We look for the share of Cd replaced by Zn that gives MgCdTe2 (R3m) a density of 4.795 g/cm³, to within 0.004 g/cm³, using PBEsol in Quantum ESPRESSO 7.5. The only settings we can calculate are 0, 33.3, 66.7 and 100 %.

First run at 0 %: 4.807 g/cm³.

Since the first run already uses an extreme setting and its value is too high, the search can only move one way. 66.7 % is next and gives 4.742 g/cm³.

We narrow in between 0 % and 66.7 % with a run at 33.3 %, which yields 4.785 g/cm³.

The search ends here without a setting that fits. Results for 0 % and 33.3 % lie on either side of 4.795 g/cm³, and neither is close enough. Of the two, 33.3 % is closest, giving 4.785 g/cm³. Interpolating linearly between them gives about 18 %.